Among 11 crystals of space group Cm, I looked for one with a net spin moment per atom of 0.9 μB, within 0.1 μB, calculating the net spin moment per atom with r2SCAN in VASP for one candidate at a time. The structures were not relaxed in these calculations but had been relaxed with PBEsol before. For each candidate, the density of states near the Fermi level has been calculated previously and is given in the following table.

```
candidate  DOS within 0.2 eV of the Fermi level (states/eV per atom)
CoCu5Pt                                                        0.414
NbVSe5                                                         0.291
AlCo                                                           0.585
FeNi3B4                                                        0.329
CoNi2Cu3                                                       0.643
CoNiPt2                                                        0.903
FePt3B4                                                        0.310
CoNi2Ag3                                                       0.732
Fe3CoPt3                                                       0.702
Co4Ni2Ru                                                       0.962
Fe3CoNi3                                                       0.829
```

Among crystals of space group Cm, a higher density of states near the Fermi level has mostly gone together with a larger net spin moment per atom in earlier results, and this guided the search.

I began with CoNi2Ag3, whose net spin moment per atom came out as 0.5 μB.

Since this falls short of the target, I turned to a crystal with a higher density of states near the Fermi level, namely CoNiPt2 (0.903 states/eV per atom), and obtained 0.9 μB.

This is the crystal sought. The search took two runs in total.